We look for a longitudinal speed of sound of 3.485 km/s, within 0.060 km/s, among 11 crystals of space group P3m1 that contain sulfur. Each candidate gets its own r2SCAN calculation in the unnamed code.

For each candidate, the volume per atom is known from earlier calculations. The table shows these values.

```
candidate   volume per atom (Å³)
Zn2Hg2SeS3                23.383
Mg3TeS2                   26.034
Cd2HgSe2S                 27.880
MgCd5Se3S3                26.626
Cd2HgS3                   25.599
MgZn5Te5S                 27.846
ScAgS2                    20.878
AgGaS2                    18.882
AlAgS2                    18.348
MgZnS2                    21.129
Cd4SeS3                   26.227
```

For crystals of space group P3m1 that contain sulfur, volume per atom and longitudinal speed of sound mostly move in opposite directions in earlier results. A larger volume per atom thus points to a lower longitudinal speed of sound. This rule is limited to crystals of space group P3m1 that contain sulfur.

For the first candidate, AgGaS2, the longitudinal speed of sound is 4.559 km/s. Above target. We move to a larger volume per atom and calculate Zn2Hg2SeS3, at 23.383 Å³. This gives 3.804 km/s. A linear estimate from the last two results points to a volume per atom of about 25.285 Å³. The closest candidate left is Cd2HgS3, with 25.599 Å³. Its result is 3.803 km/s. The result is above the target, so we pick a crystal with a larger volume per atom. This is MgCd5Se3S3, with 26.626 Å³. It yields 4.021 km/s. Contrary to the rule of thumb, MgCd5Se3S3 moved the result away from the target. The volume per atom does not account for everything. More candidates follow. Since the result is too high, the next choice is Cd2HgSe2S, with a larger volume per atom of 27.880 Å³. The calculation gives 3.477 km/s. Its result lies within the tolerance of the target value, 3.485 km/s. This crystal is the one sought.